### GaAs (zinc blende): the pressure required for a specified lattice parameter a

The question addressed here was at which pressure the lattice parameter a of GaAs (zinc blende) would equal 5.598 Å to within 0.008 Å. It was answered with PET-OMat-S calculations in UPET. The grid of settings comprised 0, 1.5, 3 and 6 GPa only.

The initial setting was 0 GPa, giving 5.755 Å. The value obtained so far was too high. Since pressure usually shortens the lattice parameters, the next run used 3 GPa, which gave 5.669 Å.

A linear estimate from the last two runs placed the target near 5.5 GPa, so the next run was made at 6 GPa, the closest available setting. It gave 5.598 Å. The result met the target of 5.598 Å within the tolerance, so no further runs were made.